For Si4SnC5 (Cm), the strain along [010] under uniaxial stress is varied until the uniaxial stress comes within 0.4 GPa of -4.2 GPa, with each setting calculated in the unnamed plane-wave code at the PBEsol level. The available settings are limited to -1, -0.5, +0.5 and +1 %, and no runs are possible at other values.

A first calculation at +1 % yields 3.8 GPa. The value obtained so far is too high. Since more stretching needs more tensile stress, the next run is made with -0.5 %, which gives -2.1 GPa. A linear estimate places the target at about -1.03 %. Since -1 % is the nearest setting available, the next run is made there, with a result of -4.1 GPa. With this result inside the tolerance, the search is complete after three runs.